**Finding a crystal with a chosen mean nearest-neighbour distance among crystals of space group P4/mmm that contain sulfur**

The task is to find, among 12 crystals of space group P4/mmm that contain sulfur, a crystal with a mean nearest-neighbour distance of 2.547 Å give or take 0.030 Å. We work through the candidates one by one, using PET-OMAD-S in UPET.

For every candidate, the mean atomic mass is known in advance and listed below.

```
candidate	mean atomic mass (u)
SrCaS2	47.95
Al2TeS	53.41
BaTi2SnS6	54.41
Pb4Se3S	137.22
Sr2TeS	83.72
NaLiSc2S4	31.01
Y2SeS	72.21
Mg2TeS	52.07
HfSF2	62.14
Ba2TeS	108.58
KCu4S3	48.68
Ca2TeS	59.95
```

For crystals of space group P4/mmm that contain sulfur, earlier results point to a simple trend: the mean atomic mass and the mean nearest-neighbour distance tend to rise together, so a higher mean atomic mass mostly means a larger mean nearest-neighbour distance. That trend guides our choice.

The search opens with Al2TeS, whose calculated mean nearest-neighbour distance is 2.748 Å. The result is above the target. We therefore move to a lower mean atomic mass and try NaLiSc2S4 (31.01 u), which gives 2.543 Å. This is the crystal that meets the target, found after two runs.